The aim was to find, among 11 crystals of four elements, one whose estimated Vickers hardness is 4.70 GPa to within 0.30 GPa. I used PBEsol in GPAW 26.7.0 and calculated one candidate at a time. Earlier calculations give the volume per atom of all candidates, as listed below.

```
candidate    structure  volume per atom (Å³)
B4SbAsP2          Pmm2                13.453
GaB2SbAs2        I-4m2                17.952
AlIn2AsN2        I-4m2                16.751
In4SbAs2P        I-42m                28.737
Al2InAs2P        I-4m2                23.645
AlInSbAs          P3m1                28.485
AlInAsP           P3m1                24.020
Al4SbAs2P           Pm                23.704
Ga2InSbAs2       I-4m2                26.517
Si3Ge3SnC           Cm                19.435
AlGa3In2As6       C222                24.592
```

For crystals of four elements, earlier results indicate that a larger volume per atom mostly goes with a smaller value of estimated Vickers hardness, and I chose the candidates with this in mind.

My first calculation was for AlInSbAs. The result is 3.94 GPa.

That is too low, so I turned next to a crystal with a smaller volume per atom: Ga2InSbAs2, whose volume per atom is 26.517 Å³. It gives 4.78 GPa.

This is the crystal sought, with a value that matches 4.70 GPa within the tolerance.